This entry seeks the strain along [111] under uniaxial stress at which AlP (zinc blende) has a mean nearest-neighbour distance of 2.3603 Å. A deviation of 0.0008 Å is accepted. The runs use PBEsol in GPAW 26.7.0. Each run must use one of the settings -1, 0, +1 and +2 %.

A first calculation at 0 % yields 2.3713 Å. The result up to now is too high. The relevant fact is that stretching a crystal usually moves its atoms apart. This points toward −1 %. At −1 % the value is 2.3598 Å. The run at −1 % gives 2.3598 Å. This is close enough to 2.3603 Å. In total, two runs were needed. Interpolation between the runs puts exactly 2.3603 Å at about −0.96 %.